Which of 10 crystals that contain arsenic reaches an effective electron mass of 0.528 mₑ, within 0.020 mₑ? To answer this, the effective electron mass is calculated with r2SCAN+D3(BJ) in VASP, one candidate after another. Structural relaxation had been performed earlier with r2SCAN, and the resulting crystal structures were used as they were. Previous calculations supply the minimum direct gap of all candidates considered here, which are listed in the following table.

```
candidate,minimum direct gap (eV)
In3As2P (Pmm2),0.35
ZnAg2HgAs2S6 (P1),1.85
Ga5As4P (R3m),1.13
Al5As4P (R3m),2.59
AlGaIn4As6 (Cm),0.45
Al4Ga2Sb5As (Cm),0.83
Ga3In2As4P (R3m),0.39
Al2Ga2InAs5 (Cm),1.28
CdAg2HgAs2S6 (P1),1.72
MgSnAsP (I2_12_12_1),1.36
```

For crystals that contain arsenic, earlier results indicate that a larger minimum direct gap mostly comes with a larger effective electron mass. This relation is used to direct the search.

The search begins with In3As2P, whose effective electron mass comes out as 0.027 mₑ.

The result lies below the target, so the next candidate should have a larger minimum direct gap. This is ZnAg2HgAs2S6, whose minimum direct gap is 1.85 eV, and it yields 0.572 mₑ.

A linear estimate from the two latest results gives a minimum direct gap of about 1.73 eV for the target, and CdAg2HgAs2S6, which at 1.72 eV comes nearest among the remaining crystals, gives 0.520 mₑ.

This crystal is therefore the one that was sought, and the search ends here.